To find the pressure at which the lattice parameter a of W2SiC (R-3m) is 2.9009 Å, within 0.0010 Å, I ran a series of calculations with r2SCAN in VASP 6.6.1. I should add that I can only run the calculations at 0, 1.5, 3 and 4.5 GPa and at nothing in between.

My starting point was 3 GPa, and the result there was 2.8938 Å. Since the value was too low and pressure usually shortens the lattice parameters, the sensible next step was 0 GPa. It gave 2.9073 Å. From a linear estimate based on the last two runs, the target should lie near 1.4 GPa, so I went to the nearest available setting, 1.5 GPa, and got 2.9003 Å. Since this lies within the tolerance, the search was complete after three runs.